Using VASP 6.6.1 with HSE06, runs for HfSiO4 (I4_1/amd) at different values of biaxial strain in the (001) plane are made until the minimum direct gap comes within 0.030 eV of 7.811 eV. Structures were relaxed beforehand with r2SCAN. Only -3, -1.5, 0, +1.5 and +3 % are available as settings for the runs.

The search starts at 0 %, which gives 7.562 eV. Below target so far. To find out which way to go, the next run is at +1.5 % and gives 7.358 eV. The target should fall at about -1.8 %, going by a straight line through the last two runs. -1.5 % is the nearest available choice and gives 7.757 eV. Still short of the target, though the direction was right. Next is -3 %, with 7.821 eV. Close enough to 7.811 eV. Done after four runs. Between the runs, interpolation places the exact target of 7.811 eV at about -2.77 %.